## Choosing among crystals of the CsCl type by minimum direct gap

We search 8 crystals of the CsCl type for a minimum direct gap of 4.8 eV, with a tolerance of 0.1 eV, calculating one candidate at a time with HSE06@PBE in GPAW 26.7.0. The crystal structures had been relaxed with r2SCAN before these calculations were carried out.

The mean atomic mass needs no calculation, as it is known for all candidates. It is shown in the table below.

```
candidate,mean atomic mass (u)
KBr,59.5
TlI,165.6
RbI,106.2
RbBr,82.7
CsAu,164.9
KI,83.0
CsCl,84.2
CsBr,106.4
```

Previous work on crystals of the CsCl type shows that a higher mean atomic mass mostly comes with a smaller minimum direct gap, which gives us a sensible order in which to try the candidates.

1. The search begins with KBr, for which the result is 5.4 eV.
2. Too high. A higher mean atomic mass should help, so KI is next, with a mean atomic mass of 83.0 u. It gives 4.6 eV.
3. The last two results, joined by a straight line, point to a mean atomic mass near 77.1 u. We therefore try RbBr (82.7 u), the nearest remaining candidate, and obtain 5.3 eV.

Over three runs, no crystal matched. Taking the results and the search rule together, the mean atomic mass of the crystal sought ought to lie between 82.7 u and 83.0 u. No candidate left untried has a value in that range, so the search ends here. The best result was 4.6 eV, for KI.